### Finding the biaxial strain in its plane at which ZrVTe2Se2 (single layer) attains a chosen mean nearest-neighbour distance

The aim here is to find at which biaxial strain in its plane the mean nearest-neighbour distance of ZrVTe2Se2 (single layer) comes to 2.6089 Å, within 0.0005 Å. I answer this with PBEsol calculations in GPAW 26.7.0. Calculations can be carried out only at the following settings: 0, +0.8, +1.6 and +2.4 %.

I started the search at 0 %, which gave 2.6051 Å.

Given that stretching a crystal usually moves its atoms apart, and that the value so far was too low, the appropriate next setting was +1.6 %. At this setting I found 2.6123 Å.

From a linear estimate through the last two points, the target should lie at roughly +0.84 %. I chose +0.8 % as the nearest available setting, which gave 2.6087 Å.

With this value inside the tolerance, I stopped the search after three runs in total.